# Searching films that contain ruthenium for a target surface energy

Among 12 films that contain ruthenium, we seek one whose surface energy is 3.06 J/m², within 0.06 J/m². Calculations with MACE-MPA-0 in MACE check the candidates one at a time. For each candidate, the mean nearest-neighbour distance comes from earlier calculations. They are listed here.

```
candidate        crystal structure    film  mean nearest-neighbour distance (Å)
CoRuSiGe(110)                 P4mm   6.6 Å                               2.3815
IrRu(110)                   P4/mmm   5.7 Å                               2.6578
Ru2Si(100)                    Pnma  10.5 Å                               2.4580
ZrRu(110)                CsCl type  18.3 Å                               2.8013
CoRu(001)                     Cmcm   9.8 Å                               2.4221
ZrRuN2(11-20)                 R-3m   8.2 Å                               2.0970
Al2CoRu(110)               Heusler   8.2 Å                               2.5065
RuO2(110)                   rutile   9.5 Å                               1.9498
ZnCoRuGe(110)                F-43m   8.2 Å                               2.5004
NbAlRu2(110)                P4/mmm  11.0 Å                               2.6443
NiRu2Si2Ge(110)             P4/mmm   6.3 Å                               2.4516
Rh2Ru5(100)                   C2/m   4.4 Å                               2.5585
```

A rule of thumb guides the next pick. In earlier results for films that contain ruthenium, those with a larger mean nearest-neighbour distance mostly have a higher surface energy. First up is Ru2Si(100), with a surface energy of 2.44 J/m². Too low. IrRu(110) has a larger mean nearest-neighbour distance, namely 2.6578 Å, so it comes next. It gives 3.02 J/m². This is the crystal the search was looking for.